## Target minimum direct gap for HfO2 (P4_2/nmc), varying the thickness of a film with (100) faces

Target: a minimum direct gap of 3.794 eV for HfO2 (P4_2/nmc), within 0.050 eV, to be reached by adjusting the thickness of a film with (100) faces. Runs use PBEsol in Quantum ESPRESSO. The settings open to us are limited to 5.3, 8.9, 12.4 and 16 Å.

At 12.4 Å the result is 3.650 eV. Too low. With one point the direction is unknown, so the next run is at 16 Å, giving 3.766 eV. This is within the tolerance, so the search ends.